How I found the share of Fe replaced by Co for a chosen density of states near the Fermi level in TiVMnFe (P4mm)

To find the share of Fe replaced by Co that brings the density of states near the Fermi level of TiVMnFe (P4mm) to 0.793 states/eV per atom (within 0.020 states/eV per atom), I ran a series of PBEsol calculations in VASP 6.6.1. For this I'm restricted to runs at 0, 25, 50, 75 and 100 %.

First I tried 50 %. That gives 0.693 states/eV per atom.

That falls short of the target. With only one run the direction is unknown, so I checked 100 %, which gives 0.853 states/eV per atom.

From a linear estimate on the last two runs, the target should be at about 81 %. I went with 75 %, the nearest option, and it gives 0.787 states/eV per atom.

With 0.787 states/eV per atom at 75 %, the target of 0.793 states/eV per atom is met after three runs.